Tuning the lattice parameter b of GeSnO2 (Cmc2_1) by pressure

To find the pressure at which GeSnO2 (Cmc2_1) has a lattice parameter b of 4.8629 Å within 0.0050 Å, runs at several settings are calculated with rev-vdW-DF2 in VASP. Calculations are available only at 0, 1.5, 3 and 4.5 GPa.

At 0 GPa, the first calculation gives 4.9003 Å. The value found up to this point is too high. Pressure usually shortens the lattice parameters, so the search moves to 3 GPa, where the result is 4.8268 Å. A straight line through the last two runs reaches the target at about 1.5 GPa. The nearest available setting is 1.5 GPa, which gives 4.8600 Å. That is close enough to the target of 4.8629 Å, and the search stops here.